The aim is to find the strain along [001] under uniaxial stress at which ZrTa2 (I4/mmm) has a mean nearest-neighbour distance of 2.879 Å to within 0.001 Å. Each run is a PBE calculation in CP2K. Runs are restricted to -3, -1.5, 0, +1.5 and +3 %, with no intermediate settings possible.

Starting from -1.5 % gives 2.871 Å. The current value is too low. It is known that stretching a crystal usually moves its atoms apart. Accordingly, +1.5 % comes next and yields 2.875 Å. By a linear estimate, the target lies at about +4.5 %. The next run uses +3 %, the nearest available, and gives 2.879 Å. This meets the target within the tolerance, which ends the search.